A search among crystals that contain gallium for a wanted band gap

The task is to find, among 10 crystals that contain gallium, one whose band gap equals 1.13 eV within 0.10 eV. Calculations with HSE06@PBE in GPAW 26.7.0 are done one candidate at a time. A prior relaxation with PBE provided the crystal structures. Below, the candidates appear with their known mean atomic mass.

| candidate | mean atomic mass (u) |
|---|---|
| NbGaC2 (P6_3mc) | 46.7 |
| YAlGa2N4 (P-42m) | 38.9 |
| Al8GaInP10 (Pm) | 35.5 |
| CsGaSe3 (P2_1/c) | 87.9 |
| MgGa2O4 (spinel) | 32.5 |
| Mg3Zn3Al3GaO12 (Cm) | 27.8 |
| Al5GaAs6 (Pmm2) | 54.5 |
| Al2Ga2InSb4As (Cm) | 87.0 |
| GaAlSb2 (Pmc2_1) | 85.1 |
| Ga5Sb2AsP2 (P1) | 72.9 |

Earlier results for crystals that contain gallium show a pattern. Those with a higher mean atomic mass mostly have a smaller band gap. This guides the choice of candidates.

1. The starting candidate is GaAlSb2. The value obtained is 0.95 eV.
2. This is too low. The next candidate should have a lower mean atomic mass. We take Ga5Sb2AsP2, with a mean atomic mass of 72.9 u. It gives 1.05 eV.

This crystal meets the requirement, and the search ends.